I wanted to find the biaxial strain in its plane at which Ga2Te2ICl (single layer) has a film height of 5.52 Å, give or take 0.01 Å, and used PBEsol in GPAW to get there. I can only run the calculations at 0, +0.75, +1.5 and +3 %, so the answer has to come from one of those settings.

First I tried 0 %. That gives 5.58 Å. With the first run placed at one end of the range of settings and its result too high, all remaining candidates lie on a single side. Among them, +0.75 % comes next, and it gives 5.55 Å. A straight line through the last two runs reaches the target at about +1.50 %. The nearest setting I can use is +1.5 %, which gives 5.52 Å. That falls inside the tolerance, and the search took three runs in total.

To sum up, here is each run in the sequence I carried them out:

| strain (%) | height (Å) |
|---|---|
| 0 | 5.58 |
| 0.75 | 5.55 |
| 1.5 | 5.52 |